For LiTaO3 (R3c), the biaxial strain in the (11-20) plane giving a strain normal to the plane of 1.3 % within 0.1 % is located with PBEsol calculations in VASP 6.6.1. Calculations are available only at -2.4, -1.2, +1.2 and +2.4 %.

Starting at +1.2 %, the result is -0.7 %. The value so far is too low. Since a crystal that is stretched in a plane usually gets thinner across it, the next setting is -2.4 %, which gives 1.4 %. The target of 1.3 % is thus met within tolerance, after two runs. By interpolation, the value would be exactly 1.3 % at about -2.23 %.